The question is at which pressure the density of AlPt (P2_13) reaches 13.15 g/cm³, within 0.02 g/cm³. I answered it with calculations using PBEsol in VASP. As for the grid, it covers 0, 1.5, 3 and 6 GPa and nothing in between, since no other settings could be run.

A first run at 0 GPa yields 12.79 g/cm³. Here the physics helps: pressure raises the density. With the current value too low, the search moves to 1.5 GPa, giving 12.88 g/cm³. Based on a straight line through the previous two runs, about 6.0 GPa should do it. Running at 6 GPa, the nearest option, gives 13.14 g/cm³. That matches 13.15 g/cm³ within tolerance, so the search is done.